### Which strain along [010] under uniaxial stress gives HfTiO4 (Pmmm) the volume per atom we want?

For HfTiO4 (Pmmm), the aim is a volume per atom of 11.56 Å³, within 0.01 Å³. The question is what strain along [010] under uniaxial stress gets there, and rSCAN calculations in VASP answer it. The search is confined to -1.5, -0.75, 0, +0.75 and +1.5 %, as these are the only settings at which runs can be made.

To begin with, a calculation at 0 % yields 11.43 Å³. The result so far is too low, and physics points the way: stretching a crystal usually gives it more volume. Moving accordingly to +0.75 % gives 11.49 Å³. A straight line through the last two runs reaches the target at about +1.62 %. The nearest available setting is +1.5 %, which gives 11.56 Å³. With that, the target of 11.56 Å³ is met within the tolerance after three runs.

Laid out in order, the runs described above look like this.

| strain (%) | volume per atom (Å³) |
|---|---|
| 0 | 11.43 |
| 0.75 | 11.49 |
| 1.5 | 11.56 |